This search targets a density of states near the Fermi level of 0.47 states/eV per atom (within 0.01 states/eV per atom) for LaNbAlPbO6 (F-43m), varying the biaxial strain in the (001) plane. All runs use r2SCAN+rVV10 in the unnamed plane-wave code. We used structures previously relaxed at the r2SCAN level. Runs can be performed at -4.5, -3, -1.5 and 0 %, but not at any intermediate setting.

A first run at -1.5 % gives 0.51 states/eV per atom. The value is above the target. A second run at -3 % is needed to find the direction, and gives 0.47 states/eV per atom. That result meets the target of 0.47 states/eV per atom within the tolerance, and we stop after two runs.